Which of the crystals that contain tin has the desired effective electron mass

The aim of this search is to find which of 11 crystals that contain tin has an effective electron mass of 0.19 mₑ, within 0.04 mₑ. The effective electron mass is calculated with optB88-vdW in SIESTA for one candidate at a time. The crystal structures used here had been relaxed beforehand with r2SCAN. For each candidate, the band gap is already known from earlier calculations. These values are listed below.

| candidate | structure | band gap (eV) |
|---|---|---|
| HfSn3O8 | P-42m | 1.827 |
| SrSn2PbO6 | P4/mmm | 1.140 |
| SnSiO4 | P2 | 2.714 |
| SrAl2SnO6 | R32 | 0.772 |
| Ba2ZrSnO6 | P4/mmm | 2.084 |
| HfSnO3 | cubic perovskite | 1.866 |
| TiSiSn2O8 | P3m1 | 2.890 |
| Sr2ZrSnO6 | P4/mmm | 2.469 |
| Si2GeSnO8 | P3 | 3.638 |
| NaFeSn2O6 | C2/c | 0.476 |
| ZnCdSnO4 | Pmma | 0.446 |

The choice was guided by a trend seen in earlier results for crystals that contain tin, namely that a larger band gap mostly comes with a larger effective electron mass. As a starting point, HfSn3O8 is calculated, giving an effective electron mass of 0.24 mₑ. Since the result lies above the target, the next candidate should have a smaller band gap. This is SrSn2PbO6, with 1.140 eV, and its calculation gives 0.21 mₑ. This meets the target: SrSn2PbO6 has a value of 0.21 mₑ, close enough to 0.19 mₑ, found after two runs.